Goal: an in-plane stress of −2.15 GPa for HfSiC2 (P3m1), within 0.40 GPa, by adjusting the biaxial strain in the (0001) plane. Calculations: revPBE, GPAW. I have -1.6, -0.8, +0.8 and +1.6 % to choose from when setting up runs, and nothing in between.

Starting at +0.8 %, I get 1.88 GPa. The result so far is too high. Since more stretching needs more tensile stress, I moved to −0.8 %, which gives −2.04 GPa. This meets the target of −2.15 GPa within the tolerance, and I stopped after two runs.